# Selecting from crystals that contain nickel a crystal with a wanted density

Task: search 10 crystals that contain nickel for a density of 9.142 g/cm³ within 0.200 g/cm³, running CHGNet 0.3.0 in the chgnet package for one candidate at a time. Known beforehand is the mean atomic mass of every candidate:

```
candidate,structure,mean atomic mass (u)
In2Ni3Bi2,C2/m,117.7
Ca6Ti2CoNiO12,R32,29.4
FeNi2S4,spinel,43.1
Ni3Cu,Cu3Au type,59.9
NiTe,NiAs type,93.1
NiPtSi2,Pmn2_1,77.5
Ti2ZnNiO6,R3,31.6
NiPt,R-3m,126.9
HfNiSi2,Pmn2_1,73.3
KNaNiF4,I4mm,28.1
```

Earlier results for crystals that contain nickel show that a higher mean atomic mass mostly goes with a higher density. This guides the choice. First, Ca6Ti2CoNiO12. Its density comes out as 3.971 g/cm³. The result is below the target, so we move to a higher mean atomic mass and take HfNiSi2, at 73.3 u. Result: 8.492 g/cm³. Linear estimate from the last two results: a mean atomic mass of about 79.6 u. The closest remaining candidate is NiPtSi2, at 77.5 u. It gives 9.282 g/cm³. This crystal meets the tolerance and ends the search.